We search for the biaxial strain in the (001) plane that brings the volume per atom of Ti3SiO8 (C2/m) to 9.818 Å³, allowing 0.010 Å³, using rigid-ion Morse in LAMMPS. The available runs cover -0.8, 0, +0.8 and +1.6 % and no other settings.

The first run, at 0 %, gives 9.913 Å³.

The current result is too high, and stretching a crystal usually gives it more volume. The search accordingly continues with -0.8 % and obtains 9.824 Å³.

With this, the target is met and the search is complete.